Using PBE in GPAW, the maximum zone-centre phonon frequency without LO shift is calculated for candidates from a set of 12 crystals that contain cadmium, one after another, until one reaches 138 cm⁻¹ within 9 cm⁻¹.

Earlier calculations give the volume per atom of each candidate, as listed in the following table.

| candidate | structure | volume per atom (Å³) |
|---|---|---|
| CdS | wurtzite | 25.9 |
| HgCdSe2 | P3m1 | 30.2 |
| ZnCdHg2S4 | Cm | 24.9 |
| HgCdTe2 | P3m1 | 36.3 |
| CdPbSe2 | P-4m2 | 34.9 |
| CdS | zinc blende | 25.9 |
| CdPbS2 | P4/mmm | 23.9 |
| MgCdS2 | P3m1 | 24.5 |
| MgZn2CdS4 | P3m1 | 22.3 |
| MgCdSeS | Pmm2 | 26.2 |
| HgCdTe2 | R3m | 36.3 |
| BeCd3Se2S2 | P3m1 | 24.6 |

Earlier results for crystals that contain cadmium show that those with a larger volume per atom mostly have a lower maximum zone-centre phonon frequency without LO shift. This guides the choice of candidates. Starting with MgCdS2, the search obtains a maximum zone-centre phonon frequency without LO shift of 316 cm⁻¹. This is too high, so the next candidate should have a larger volume per atom: HgCdSe2, with 30.2 Å³. It gives 170 cm⁻¹. The value exceeds the target. The next choice is CdPbSe2, which has a larger volume per atom of 34.9 Å³, and the calculation gives 149 cm⁻¹. The result lies above the target, so the search turns to HgCdTe2 (P3m1), whose volume per atom of 36.3 Å³ is larger. Its calculated value is 132 cm⁻¹. That result is within the tolerance, so this is the crystal that was sought.